The aim is to find the biaxial strain in the (001) plane at which the minimum direct gap of Sr2ZrHfO6 (I4/m) equals 5.573 eV to within 0.001 eV. I use HSE06 calculations carried out with the unnamed plane-wave code. For the crystal structures, I relied on a prior relaxation performed with PBEsol. The settings available to me were -0.8, 0, +0.8 and +1.6 %, and I have no results in between.

My first run, at 0 %, gives 5.571 eV. This is too low, and a single run does not show which direction to take, so I run a second calculation at −0.8 %. It gives 5.573 eV. This matches the target of 5.573 eV within the tolerance, so I stopped the search after two runs.